Searching crystals of space group I4/mcm for a wanted longitudinal speed of sound

I want to find which of 10 crystals of space group I4/mcm has a longitudinal speed of sound of 2.37 km/s, within 0.10 km/s. I calculate the longitudinal speed of sound one candidate at a time with PET-OMat-S in UPET.

The candidates and their mean atomic masses, which are already known:

```
candidate  mean atomic mass (u)
Fe5GeB2                   46.68
CoGe2                     68.06
Ta2Ni                    140.20
Ta5SiB2                  119.31
Fe5SnB2                   52.44
CrFe4SiB2                 40.64
NaGaS2                    39.21
CoPb2                    157.78
Tl2Pt                    201.28
Ta2Pt                    185.66
```

The choice is guided by earlier results for crystals of space group I4/mcm, where a higher mean atomic mass has mostly come with a lower longitudinal speed of sound.

Starting with CrFe4SiB2, I obtain a longitudinal speed of sound of 7.17 km/s. Too high, so I move to a higher mean atomic mass and pick Ta2Pt (185.66 u). The result is 4.53 km/s. To bring the value down I go to a higher mean atomic mass: Tl2Pt at 201.28 u gives 2.38 km/s. So this is the one, found after three runs.